Matching a wanted minimum direct gap among crystals of four elements

The goal is a crystal with a minimum direct gap of 1.60 eV, within 0.04 eV, from a pool of 12 crystals of four elements. Calculations with PBE+rVV10L, run in VASP, check the candidates one by one. The structures themselves come from an earlier relaxation with PBE+D3(BJ). For each candidate, the table below gives its mean atomic mass, which is known beforehand.

```
candidate	structure	mean atomic mass (u)
Sc2Bi2Te3Se3	Cm	112.8
VInN2Cl2	Cm	44.1
LiYI2F2	R3m	64.6
HfTi2GeO8	Pmm2	39.6
WMoTeSe3	P3m1	107.4
WMo3Se3S5	Pm	72.4
ZrHfSe2S2	P3m1	82.0
Mo4Te2Se5S	Pm	88.8
Sb2AsI2Cl	Pmc2_1	101.3
Mo4Te3Se2S3	Pm	85.1
LuCuCl2F2	P4mm	57.9
WMoSe2S2	Cm	83.6
```

Earlier results for crystals of four elements show that those with a higher mean atomic mass mostly have a smaller minimum direct gap. This guides the choice of the next candidate. We begin with Sb2AsI2Cl. Its minimum direct gap comes out as 0.63 eV. The result lies below the target. We move to a crystal with a lower mean atomic mass, LuCuCl2F2 (57.9 u), and get 1.73 eV. A linear estimate from the last two results points to a mean atomic mass near 63.0 u. The closest remaining candidate is LiYI2F2, with 64.6 u, and its result is 1.58 eV. This crystal meets the target, and the search stops here.